# Biaxial strain in the (0001) plane as a control on the mean nearest-neighbour distance of ZrHfN2 (P-6m2)

We want the mean nearest-neighbour distance of ZrHfN2 (P-6m2) at 2.2610 Å, within 0.0010 Å. Calculations with LDA in SIESTA tell us which biaxial strain in the (0001) plane achieves this. Here the calculation accepts only a few settings, namely 0, +0.8, +1.6 and +2.4 %.

The first run, at +0.8 %, gives 2.2516 Å. The value so far is too low. Since stretching a crystal usually moves its atoms apart, we move to +2.4 %, which gives 2.2701 Å. A straight line through the last two runs reaches the target at about +1.61 %. The nearest available setting is +1.6 %, which gives 2.2607 Å. We are now within the tolerance, so no further run is needed. The search takes three runs in total.

We now collect the runs above in one table, keeping the order in which they ran.

```
strain (%),mean nearest-neighbour distance (Å)
0.8,2.2516
2.4,2.2701
1.6,2.2607
```